For KHf2BiO6 (Pmm2), the pressure is varied until the volume per atom reaches 13.7 Å³ within 0.1 Å³, with each run calculated by PET-OMAD-S+D3(BJ) in UPET. At settings other than 0, 2.5, 5, 7.5 and 10 GPa, no runs could be done.

At 10 GPa, the first calculation gives 12.9 Å³.
Up to this point the value was too low. It is known that pressure lowers the volume per atom, so the search moved to 5 GPa and obtained 13.2 Å³.
The last step was in the right direction but too short. Continuing to 0 GPa gives 13.7 Å³.
The result lies close enough to 13.7 Å³ to count as a match, and the search stopped here.